Which of the crystals that contain nitrogen has the wanted band gap?

The search covers 13 crystals that contain nitrogen, looking for a band gap of 3.878 eV within 0.200 eV. I calculated the band gap for one candidate at a time, with r2SCAN in VASP 6.6.1. Before these calculations, the structures were relaxed with PBEsol, which is a different method from the one used for the values here. Before starting, we already had the mean atomic mass for all candidates, given in the following table.

| candidate | structure | mean atomic mass (u) |
|---|---|---|
| Sn3N4 | P31c | 59 |
| AlN | zinc blende | 20 |
| Al2InSbN4 | Pm | 43 |
| ScGaInN3 | Cm | 45 |
| HfVN2 | P4/mmm | 64 |
| YGa4N5 | R-3m | 44 |
| Al2GaB3N6 | Cm | 20 |
| Al2InN3 | P3m1 | 35 |
| RuWCN | P-6m2 | 78 |
| LaTaZn2N4 | I-4m2 | 63 |
| Al2GaBN4 | I-42m | 24 |
| InAuN2 | R-3m | 85 |
| Ti2CrN3 | P-3m1 | 32 |

Earlier results for crystals that contain nitrogen show that those with a higher mean atomic mass mostly have a smaller band gap. That gives a sensible way to choose which candidate to try.

Starting with RuWCN, the calculated band gap is 0.000 eV.

The value is too low. Going to a lower mean atomic mass leads to Ti2CrN3 at 32 u, which gives 0.000 eV.

The result is below the target. I therefore moved to a crystal with a lower mean atomic mass, namely AlN (20 u), which gives 3.924 eV.

This is close enough to the target of 3.878 eV, so the search ends here, after three runs.